For ThPd2Si2 (I4/mmm), the biaxial strain in the (001) plane was sought at which the density equals 9.468 g/cm³ to within 0.010 g/cm³, using the unnamed code with PBEsol. Calculations are available only at 0, +0.8, +1.6 and +2.4 %.

The first setting tested was 0 %, giving 9.539 g/cm³. It is known that stretching a crystal usually lowers its density. Because the current value is too high, +1.6 % was chosen next, and it yielded 9.402 g/cm³. A straight line through the last two runs reaches the target at about +0.83 %. The nearest available setting, +0.8 %, gave 9.467 g/cm³. The target of 9.468 g/cm³ is thereby met within the tolerance, and the search was stopped.